Which of these 8 crystals of space group C2/m has a formation energy of −1.466 eV/atom, within 0.050 eV/atom? I calculated the formation energy with PET-MAD-S 1.6 in UPET 0.3.1, one candidate at a time. I collected the mean nearest-neighbour distance of the candidates from earlier calculations in this table:

| candidate | mean nearest-neighbour distance (Å) |
|---|---|
| TiTaAl6 | 2.704 |
| Y6GaInN8 | 2.362 |
| TiTa5C6 | 2.207 |
| Hg2Sn2Te3Se | 2.995 |
| Ti2NbVN4 | 2.085 |
| Hf3C2N | 2.286 |
| ZrTi2VC4 | 2.148 |
| AlIn2Sb2P | 2.632 |

I chose the next candidate using a trend from earlier results for crystals of space group C2/m: where the mean nearest-neighbour distance is larger, the formation energy is mostly higher as well. For Hg2Sn2Te3Se, the first one I calculated, the formation energy is −0.208 eV/atom. That is too high, so next is a crystal with a smaller mean nearest-neighbour distance: Y6GaInN8, with 2.362 Å. It gives −1.494 eV/atom. Y6GaInN8 meets the target with −1.494 eV/atom, after two runs.